Setting the lattice parameter c of Rb2KNb3O9 (P3m1) by pressure

The question is at which pressure the lattice parameter c of Rb2KNb3O9 (P3m1) reaches 6.96 Å, within 0.01 Å. I answered it with PBEsol calculations in the unnamed plane-wave code. The settings available to me are 0, 3, 6 and 12 GPa, and nothing in between.

Starting at 0 GPa, I got 7.02 Å. Right now the value is too high. Since pressure usually shortens the lattice parameters, I moved to 6 GPa. The value there is 6.91 Å. The linear estimate from the last two runs is about 3.3 GPa. I used 3 GPa, the closest setting, and got 6.96 Å. This one is within the tolerance. The search is finished.